Young's modulus among crystals of space group Fm-3m that contain niobium

Question: which of 14 crystals of space group Fm-3m that contain niobium has a Young's modulus of 53 GPa, within 8 GPa? The Young's modulus is calculated with MACE-MPA-0 in MACE 0.3.16, one candidate at a time. We start from known values. Earlier calculations give the following volume per atom for the candidates:

```
candidate   volume per atom (Å³)
K2NbBiO6                   14.40
Ba2ZrNbO6                  14.86
Ba2ScNbSe6                 28.13
BaSrNb2O6                  13.94
K2TaNbO6                   13.22
BaCaNb2O6                  13.73
Cs2NbSbO6                  14.53
Mg7Nb                      21.37
Ba2NbRuO6                  13.85
K2NbSbO6                   13.11
SrCaNb2O6                  13.37
Ba2NbAlO6                  13.05
Ba2TiNbO6                  13.80
Ba2HfNbO6                  14.66
```

For crystals of space group Fm-3m that contain niobium, a larger volume per atom mostly goes with a lower Young's modulus. We use this to pick the next candidate.

1. For Ba2TiNbO6, the first candidate, the calculation gives 221 GPa.
2. Too high. Next comes a crystal with a larger volume per atom, Ba2ScNbSe6 (28.13 Å³). Result: 40 GPa.
3. Since the result is too low, the next candidate has a smaller volume per atom. This is Mg7Nb, with 21.37 Å³. Its result: 57 GPa.

This is the crystal that was sought.